**Minimum direct gap of ZrS2 (CdI2 type) as a function of number of layers**

LDA calculations with FLEUR locate the number of layers giving ZrS2 (CdI2 type) a minimum direct gap of 1.506 eV (tolerance 0.007 eV). Before these calculations, each structure was relaxed with PBE+D3(BJ). The accessible settings are restricted to 1, 2, 3 and 5 layers.

We begin at 1 layer and obtain 1.567 eV. The opening run at an extreme setting came out too high, which leaves settings on one side only. At 3 layers, the value is 1.508 eV. This is within tolerance, and the search ends.